We want to find the share of Sn replaced by Ge at which the density of states near the Fermi level of Sn (Ia-3) reaches 0.224 states/eV per atom, within 0.005 states/eV per atom. We answer this with calculations using r2SCAN in VASP. The runs are limited to 0, 25, 50, 75 and 100 %.

The first result, at 100 %, is 0.148 states/eV per atom.
The search started at one end of the range, and the result was too low. That leaves only the settings on one side. I chose 50 % for the next run. The result was 0.203 states/eV per atom.
From the last two runs, a straight line puts the target near 31 %. We use 25 %, which is nearest. This gives 0.226 states/eV per atom.
This is within the tolerance of the target, so the search ends.

Table of all runs, in the order they were carried out:

```
share replaced (%)  DOS within 0.4 eV of the Fermi level (states/eV per atom)
100                                                                     0.148
50                                                                      0.203
25                                                                      0.226
```